## Search among films with (10-10) faces for a chosen ionisation energy

Among 8 films with (10-10) faces, one is sought whose ionisation energy lies within 0.1 eV of 6.0 eV. Candidates are calculated one after the other, using PBEsol in Quantum ESPRESSO 7.5. The table lists the band gap of each candidate, taken from earlier calculations.

| candidate | crystal structure | film | band gap (eV) |
|---|---|---|---|
| CdSe(10-10) | wurtzite | 11.2 Å | 1.1 |
| AlInCu2O4(10-10) | P-3m1 | 13.3 Å | 0.4 |
| BaP2C(10-10) | R-3m | 7.5 Å | 1.0 |
| NaLaTe2(10-10) | R-3m | 4.0 Å | 0.6 |
| Al2GaInO6(10-10) | P-3m1 | 11.0 Å | 1.7 |
| Al6SbAs3P2(10-10) | P31m | 6.0 Å | 0.8 |
| GaInCu2O4(10-10) | P-3m1 | 13.6 Å | 0.4 |
| CsRbCl2(10-10) | P-3m1 | 4.0 Å | 4.6 |

For films with (10-10) faces, the band gap and the ionisation energy mostly rise together. Earlier results show this. The choice of the next candidate follows it.

1. Starting with AlInCu2O4(10-10) gives 4.9 eV.
2. Below the target. The search turns to Al2GaInO6(10-10), whose band gap is 1.7 eV, a larger value. Its result is 6.0 eV.

That is close enough to 6.0 eV. This crystal is the one looked for.